So, for SrO (rock salt): which biaxial strain in the (001) plane brings its strain normal to the plane to -0.714 %, to within 0.080 %? We'll work it out with LDA, using Quantum ESPRESSO. The runs are limited to -1.6, -0.8, +0.8 and +1.6 %, with nothing in between.

The first run, at +0.8 %, gives -0.388 %. So far the result is too high. The physics helps here: a crystal that is stretched in a plane usually gets thinner across it. Following that, we pick +1.6 %, which comes out at -0.768 %. That's within the tolerance of the target, so we can stop here. For the record, interpolation between the runs puts exactly -0.714 % at about +1.486 %.